Which number of layers gives GaInS2 (P6_3mc) a band gap of 2.4 eV, within 0.1 eV? Runs with r2SCAN+D3(BJ) in the unnamed plane-wave code settle this. The runs are restricted to 1, 2, 3 and 4 layers, and no other settings are available.

At 4 layers the result is 1.1 eV.
Since the first run was already at an end of the range and came out too low, all remaining settings lie on one side. 3 layers is next and gives 1.5 eV.
Since the last step did not go far enough, 2 layers is tried next, giving 1.9 eV.
Right direction, but not far enough. The next run, at 1 layer, gives 2.4 eV.
This falls within the tolerance, which ends the search.